Reaching a set band gap in La5YO9 (Cm) by varying the biaxial strain in the (010) plane

I looked for the biaxial strain in the (010) plane at which the band gap of La5YO9 (Cm) hits 3.62 eV (tolerance 0.01 eV), using PBEsol in VASP 6.6.1. Runs are only available at -3.6, -2.4, -1.2 and 0 %.

At 0 % the result is 3.76 eV. The value from the first run, at the edge of the available settings, is too high. That leaves one direction only, and −1.2 % gives 3.74 eV. Not far enough yet. Going further, to −2.4 %, gives 3.69 eV. A linear estimate from the last two runs points to about −4.1 %, so I ran the nearest setting, −3.6 %: 3.62 eV. That is close enough, so the search stops after four runs.